# Search among crystals of space group R-3 for a crystal with a prescribed volume per atom

The aim was to identify, among 8 crystals of space group R-3, a crystal whose volume per atom equals 9.26 Å³ to within 0.50 Å³. Calculations at the PBEsol level were run with the unnamed code for one candidate at a time.

For all candidates, the mean atomic mass was known beforehand. The values are given below.

| candidate | mean atomic mass (u) |
|---|---|
| CuAu5Sn6 | 146.72 |
| SrHfO3 | 62.82 |
| AlGaSe3 | 66.72 |
| AlGaS3 | 38.58 |
| GaInS3 | 56.14 |
| ZrV6N7 | 35.35 |
| CuAg4AuSn6 | 117.02 |
| AlGaO3 | 28.94 |

Since, for crystals of space group R-3, a higher mean atomic mass has mostly been accompanied by a larger volume per atom in earlier results, candidates are chosen with this in view.

A first calculation for CuAg4AuSn6 gave 21.77 Å³.

A result above the target was obtained, so ZrV6N7 was selected, having a lower mean atomic mass of 35.35 u. The calculation gave 9.03 Å³.

This crystal is therefore the one that was sought, and the search is ended.